### Ga2AsP (P-4m2): finding the biaxial strain in the (001) plane that gives a chosen volume per atom

For Ga2AsP (P-4m2) I wanted the biaxial strain in the (001) plane at which the volume per atom reaches 21.728 Å³, within 0.030 Å³. I searched for it with PBEsol calculations in ABINIT. The available settings are 0, +0.75, +1.5 and +2.25 %. No runs are possible between or beyond these values.

I started at 0 %, which gave 21.375 Å³.

The value so far is too low. Since stretching a crystal usually gives it more volume, I moved to +1.5 %, which gave 21.722 Å³. Since this lies within the tolerance, no further runs were needed. The search took two runs in total.